Among 16 germanium-doped crystals, I look for one with a maximum gap near the Fermi level of 1.84 eV, within 0.10 eV, calculating one candidate at a time with r2SCAN in the unnamed code. The distance to the site's neighbours of each candidate is known from earlier calculations and appears in the table below.

```
candidate	crystal structure	defect	mean distance to neighbours (Å)
CdSnO3	Pnma	Ge-doped, cell of 40 atoms	1.9426
PbSb2S3O3	Cm	Ge-doped, cell of 27 atoms	1.8480
MgCu2SiS4	Pmn2_1	Ge-doped, cell of 32 atoms	2.2372
Mg2InPN4	Pmn2_1	Ge-doped, cell of 64 atoms	1.8918
HgTe	zinc blende	Ge-doped, cell of 32 atoms	2.8836
ZnAg2SnS4	I-42m	Ge-doped, cell of 32 atoms	2.2522
Na3InP2O8	C2/m	Ge-doped, cell of 56 atoms	1.7455
Al2Ga4SbAs5	Pm	Ge-doped, cell of 48 atoms	2.4325
GaInAsP	C222	Ge-doped, −2.4% biaxial strain in the (110) plane, cell of 32 atoms	2.4602
Al2In3SbAs4	Cm	Ge-doped, cell of 30 atoms	2.5445
MgSnAsP	I2_12_12_1	Ge-doped, cell of 32 atoms	2.6639
Bi2O3	P31c	Ge-doped, cell of 40 atoms	1.8010
Y2Si2O7	P2_1/m	Ge-doped, cell of 44 atoms	1.7439
GaAgTe2	I-42d	Ge-doped, cell of 32 atoms	2.7477
Ga2AgAsSe2	I-4m2	Ge-doped, cell of 30 atoms	2.5223
GaIn5S6	–	Ge-doped, sheet, cell of 36 atoms	2.4908
```

Among germanium-doped crystals, a larger distance to the site's neighbours mostly goes with a smaller maximum gap near the Fermi level, according to earlier results. That guides which candidate I try.

Ge-doped GaInAsP goes first, at 0.53 eV. The value is too low. Next is Ge-doped MgCu2SiS4, with a smaller distance to the site's neighbours of 2.2372 Å, and it gives 1.76 eV. This meets the target 1.84 eV within the tolerance, and the search ends with this crystal.